# Finding a crystal with a given effective hole mass among crystals of three elements

Using PBEsol+D3 in SIESTA, we look for a crystal with an effective hole mass of 0.53 mₑ, within 0.06 mₑ, among 15 crystals of three elements. The candidates are calculated one by one. From earlier calculations we already know the band gap of every candidate. Here they are:

```
candidate  structure  band gap (eV)
ZnCd2Te3          Pm           0.93
Mg4TeSe3       P-43m           2.21
In8SeS7           Cm           0.43
MgZn3O4         P3m1           1.32
Zn3SeS2        I-4m2           2.08
Zn3Te2Se        P3m1           0.71
K3CdH5        I4/mcm           3.37
In2SeS           R3m           0.43
CsPb2I5       I4/mcm           1.86
La2SO2         P-3m1           2.97
In3AsP2         Imm2           0.36
AlAuS2         I-42d           1.11
ZnSnO3           R32           0.98
Cd2TeSe       Pmn2_1           0.52
AlGa2As3        P3m1           0.87
```

We pick candidates with one trend in mind. In earlier results for crystals of three elements, a larger band gap mostly came with a larger effective hole mass.

First we calculate Zn3Te2Se and obtain 0.19 mₑ.

Since we are below the target, we move to a larger band gap and try MgZn3O4, with a band gap of 1.32 eV. This gives 0.67 mₑ.

Fitting a straight line through the last two results, the target lies near a band gap of 1.14 eV. So we try AlAuS2, with a band gap of 1.11 eV, and obtain 0.56 mₑ.

That meets the target of 0.53 mₑ within the tolerance, so this is the crystal we wanted.